**The biaxial strain in the (001) plane at which Si3N4 (I-43d) reaches the target density**

This search looks for the biaxial strain in the (001) plane at which the density of Si3N4 (I-43d) equals 3.386 g/cm³, with a tolerance of 0.006 g/cm³. The calculations are done with PBEsol in the unnamed code. Results can be obtained at 0, +1, +2 and +3 %, but not at intermediate settings.

Run one is made at 0 % and gives 3.465 g/cm³.

The current result is too high, and stretching a crystal usually lowers its density. This points to +2 % as the next setting. The run there gives 3.402 g/cm³.

The value moved toward the target without reaching it, so the search continues to +3 %. There the result is 3.372 g/cm³.

The target of 3.386 g/cm³ falls between the results of the neighbouring settings +2 % and +3 %. Both results lie outside the tolerance, so no setting is found. Of the two, +3 % comes closest, with 3.372 g/cm³. Interpolating linearly gives about +2.5 %.

All runs are collected in the following table, in chronological order.

```
strain (%)  density (g/cm³)
0                     3.465
2                     3.402
3                     3.372
```